Among 9 crystals that contain chlorine, we looked for a band gap of 2.61 eV to within 0.09 eV, calculating one candidate at a time with HSE06 in VASP. The structures used here had been relaxed beforehand with r2SCAN+D3(BJ). The table below gives the known mean atomic mass of each candidate.

\begin{tabular}{lrr}
\hline
candidate & structure & mean atomic mass (u) \\
\hline
CuBiCl2O & Cmcm & 71.9 \\
BiSCl & Pnma & 92.2 \\
CdCl2 & R-3m & 61.1 \\
SbAsI3Cl3 & P3 & 85.5 \\
ZrNCl & R-3m & 46.9 \\
Cs2CaH2Cl2 & P4/mmm & 54.1 \\
MgCl2 & Pmma & 31.7 \\
TiBr3Cl & C2 & 64.6 \\
HgCl & I4/mmm & 118.0 \\
\hline
\end{tabular}

The choice followed earlier results for crystals that contain chlorine, in which a higher mean atomic mass was mostly accompanied by a smaller band gap. We started with TiBr3Cl, which gave 2.74 eV. Too high. The next candidate, SbAsI3Cl3, had a higher mean atomic mass of 85.5 u and came out at 3.50 eV. The result of SbAsI3Cl3 moved away from the target despite its mean atomic mass, so the rule of thumb did not hold here. We continued. Since the result was too high, we chose BiSCl, with a higher mean atomic mass (92.2 u). Its result was 2.58 eV. The result was within the tolerance, and the search ended with this crystal.